Selecting a crystal by effective electron mass from crystals of space group R-3m

Among 12 crystals of space group R-3m, one with an effective electron mass of 0.497 mₑ, within 0.020 mₑ, was sought by calculating candidates in sequence with VASP 6.6.1 and r2SCAN. The table below lists the band gap of each candidate, taken from earlier calculations.

```
candidate    band gap (eV)
Rb4HgP2                1.1
K4HgP2                 1.3
Cs4HgP2                1.0
Y4Zr3HfO14             3.5
YSc2In2N5              1.1
Mg2AlGa3O8             4.3
LuTlO2                 1.4
Li4HgP2                0.8
Cs4GeSnCl12            2.8
HgPbS2                 0.3
Mg3Hg2O5               0.7
NaYbSe2                2.3
```

Earlier results show a tendency among crystals of space group R-3m: a larger band gap mostly goes with a larger effective electron mass. This served as a guide for the choice.

1. I began with K4HgP2, which gave 0.311 mₑ.
2. This is too low, so I turned to a crystal with a larger band gap: Cs4GeSnCl12, whose band gap is 2.8 eV. It gave 0.695 mₑ.
3. A straight line through the last two results put the target at a band gap of about 2.0 eV. Of the remaining candidates, NaYbSe2 came nearest (2.3 eV) and gave 0.482 mₑ.

Its value matches the target of 0.497 mₑ within the tolerance, so this is the crystal I was looking for.